This section determines, by PBEsol+D3(BJ) calculations in SIESTA, the share of Br replaced by Cl that brings the electron affinity of MgZnBr4 (single layer) to 3.229 eV with a tolerance of 0.020 eV. Each structure had already been relaxed with PBEsol, and these calculations were performed on the resulting geometries. Only the settings 0, 12.5, 75 and 100 % are available for these runs.

Run one is made at 0 % and gives 3.339 eV. Next is 12.5 %, which gives 3.234 eV. It was chosen because the first run, at an extreme of the range, gave a value above the target, so only one side of the range was left to search. This is within tolerance of the target, so the search ends here.